# Target minimum direct gap for Al2O3 (R-3c): search over pressure

The pressure is sought at which Al2O3 (R-3c) has a minimum direct gap of 6.00 eV, to within 0.04 eV. The minimum direct gap is calculated with PBEsol using VASP. Calculations are available only at the following settings: 0, 5, 10, 15 and 20 GPa.

A first calculation at 20 GPa gives 6.91 eV. The first run used the extreme setting at one end of the available range, and its value was already too high. Only settings on one side of it could therefore bring the value down, and the next run used 10 GPa, which gave 6.50 eV. The linear estimate from the last two runs is about −2.2 GPa. The run is made at 0 GPa, the nearest available setting, and gives 6.03 eV. The result agrees with the target of 6.00 eV within the tolerance, so no further runs were made.

Table of all runs, listed in the order in which they were carried out:

| pressure (GPa) | minimum direct gap (eV) |
|---|---|
| 20 | 6.91 |
| 10 | 6.50 |
| 0 | 6.03 |